The task is to find the pressure at which SrS (rock salt) has a minimum direct gap of 3.919 eV, to within 0.008 eV. Calculations with HSE06@PBE, performed in GPAW, provide the answer. The geometries entering these calculations come from an earlier relaxation with PBEsol. Runs are available at 0, 1, 2, 3 and 4 GPa and at no other settings.

We begin at 4 GPa and obtain 3.844 eV.

An extreme setting was tried first. Its result falls short of the target, which leaves settings on one side only. Next: 2 GPa, with 3.919 eV. At 2 GPa the value of 3.919 eV is close enough to the target, and the search is complete.